The question for Cs4Au6S5 (P31m) is at which strain along [0001] under uniaxial stress its volume per atom reaches 33.516 Å³, within 0.010 Å³. We answer it with r2SCAN calculations in the unnamed code. The calculations can only be run at the following settings: 0, +0.5, +1 and +1.5 %.

Our first run is at 0 %. It gives 33.439 Å³. As stretching a crystal usually gives it more volume, and the present value is too low, the search moves towards +0.5 %. With this setting we obtain 33.517 Å³. This is within the tolerance of the target, so the search ends here.